# Which of the films with (010) faces that contain sulfur meets a target electron affinity

We look for the crystal among 9 films with (010) faces that contain sulfur whose electron affinity is 4.08 eV, within 0.10 eV, and calculate the electron affinity of one candidate at a time with r2SCAN+rVV10 in VASP 6.6.1. The structures we use had previously been relaxed with a different method, PBEsol.

For each candidate, earlier calculations already provide the band gap. The following table summarises these values.

| candidate | crystal structure | film | band gap (eV) |
|---|---|---|---|
| BaSrSn2S4(010) | – | 12 Å, Sr at the surface | 2.046 |
| Sc2S3(010) | C2/m | 10.9 Å | 1.740 |
| Cu2SnS3(010) | Cc | 17.2 Å | 0.200 |
| BaCaSn2S4(010) | – | 12 Å, Ca at the surface | 2.094 |
| BaSnS2(010) | – | 12 Å, Ba at the surface | 2.107 |
| Ge3TeSeS(010) | Cm | 5.9 Å | 0.648 |
| BaSn2PbS4(010) | – | 12 Å, Pb at the surface | 2.064 |
| GaAgSeS(010) | Cc | 4.1 Å | 2.696 |
| V2SO4(010) | – | 12 Å, S at the surface | 1.296 |

For films with (010) faces that contain sulfur, earlier results link a larger band gap to a smaller electron affinity in most cases, and the search relies on this link.

The search starts with BaSrSn2S4(010), whose electron affinity comes out at 2.15 eV.

The value lies below the target, and Ge3TeSeS(010), with a smaller band gap of 0.648 eV, comes next. The calculation yields 4.22 eV.

That is too high, so the next candidate has a larger band gap: V2SO4(010), at 1.296 eV. It gives 5.67 eV.

The result for V2SO4(010) runs against the rule of thumb and moves away from the target. Since the band gap is not the whole story, the search carries on. Since the value is too high, the search moves to Sc2S3(010), whose band gap is larger at 1.740 eV. Its result is 4.07 eV.

This meets the target of 4.08 eV, so this crystal is the one sought.